Goal: a mean nearest-neighbour distance of 2.6807 Å for FePt (R-3m), within 0.0010 Å, by adjusting the shear strain between [0001] and [1-100]. All runs use PBE in SIESTA. Only the following settings can be used for a run: 0, +1.5, +3 and +4.5 %.

Starting at 0 %, I get 2.7002 Å. Because the first run, at the end of the range, gave a value that was too high, I could only move in one direction. I chose +3 % and obtained 2.6808 Å. The search is complete after two runs, as the result falls within the tolerance.